I looked for the share of Ge replaced by As that gives GeSn (zinc blende) a lattice parameter a of 6.0936 Å, allowing 0.0010 Å either way. The calculations use GFN1-xTB in tblite. The available runs cover 0, 6.25, 12.5 and 25 % and nothing in between.

The first run, at 25 %, gives 6.1188 Å.

My first run used a setting at one end of the available range, and the value came out too high. That left only the settings on one side. I ran 12.5 % next, and it gave 6.1069 Å.

Right direction, but not far enough. At 6.25 % the result is 6.1009 Å.

I go further in the same direction, to 0 %, and obtain 6.0937 Å.

This result meets the target within the tolerance, and four runs were enough.